## Target density within crystals that contain arsenic

Task: among 12 crystals that contain arsenic, find one with a density of 7.8 g/cm³ to within 0.2 g/cm³. Candidates are calculated one after another with PBEsol in GPAW 26.7.0.

The mean atomic mass of each candidate is already known:

| candidate | mean atomic mass (u) |
|---|---|
| AlBAsN (P3m1) | 31.7 |
| SrGa2As2 (P2_1/c) | 75.4 |
| AlIn3SbAs3 (P3m1) | 89.7 |
| Tl3AsSe3 (R3m) | 132.1 |
| Cu3AsSe2S2 (P-42m) | 61.0 |
| Au3As (Cu3Au type) | 166.5 |
| Al3GaSb2As2 (P3m1) | 68.0 |
| FeAs2 (Pnnm) | 68.6 |
| Al8As5P3 (Pm) | 42.7 |
| BaSrAs2O6 (Cm) | 47.1 |
| Nb3Si4As2 (C222) | 60.1 |
| Al4Sb2AsP (I-4) | 57.2 |

For crystals that contain arsenic, past results show mean atomic mass and density mostly rising together: a higher mean atomic mass, a higher density. That steers the search. Run 1 is BaSrAs2O6, and the density comes out as 5.4 g/cm³. Below target. Next is SrGa2As2, with a higher mean atomic mass (75.4 u). Result: 5.3 g/cm³. That went the wrong way for SrGa2As2. Mean atomic mass clearly isn't the whole story, but the search goes on. Since the value is below the target, AlIn3SbAs3 follows, its mean atomic mass of 89.7 u being higher. It returns 5.3 g/cm³. Too low, so we chose Tl3AsSe3, with a higher mean atomic mass of 132.1 u. It gives 7.9 g/cm³. So this crystal is the one the search was after. Done after four runs.